## Setting the volume per atom of Co3Rh (P-6m2) by varying the pressure

Sought: the pressure that brings the volume per atom of Co3Rh (P-6m2) to 10.87 Å³, within 0.04 Å³. Each run uses PBEsol in VASP 6.6.1. Only the settings 0, 5, 10 and 20 GPa are available for calculation, and no values in between can be run.

First, 0 GPa: the run gives 11.31 Å³.

It is known that pressure lowers the volume per atom. Because the current value is too high, the next run used 10 GPa and obtained 10.89 Å³. That result is within the tolerance, and the search stops after two runs.